# Which biaxial strain in the (0001) plane gives Li6CS (P-6m2) the volume per atom we want?

Using PBE in GPAW, I look for the biaxial strain in the (0001) plane at which the volume per atom of Li6CS (P-6m2) equals 13.2 Å³, within 0.1 Å³. Keep in mind that the calculations cover just -1.5, 0, +1.5 and +3 %. Values in between were not computed.

The first calculation is at 0 %. It gives 12.5 Å³. The value so far is too low. Since stretching a crystal usually gives it more volume, I know which side to search on, and I try +3 % next. It gives 13.2 Å³. That is within the tolerance, which ends the search.